My question here is simple: what strain along [100] under uniaxial stress brings the mean nearest-neighbour distance of Y3Sc2InN6 (P2/m) to 2.3381 Å, give or take 0.0008 Å? To find out, I ran PBE calculations in CP2K. The settings available to me were limited to -1.5, -0.75, 0, +0.75 and +1.5 %.

I started at +1.5 % and got 2.3483 Å. So far the value was too high. It is well established that stretching a crystal usually moves its atoms apart, so the next setting to try was +0.75 %, and it gave 2.3458 Å. By a straight line through the last two points, the target should lie around -1.56 %. At -1.5 %, the nearest setting, the result is 2.3325 Å. Fitting a straight line to the last two runs points to about -0.55 %. The nearest setting, -0.75 %, gives 2.3378 Å. That result lies within the tolerance, so four runs were all it took.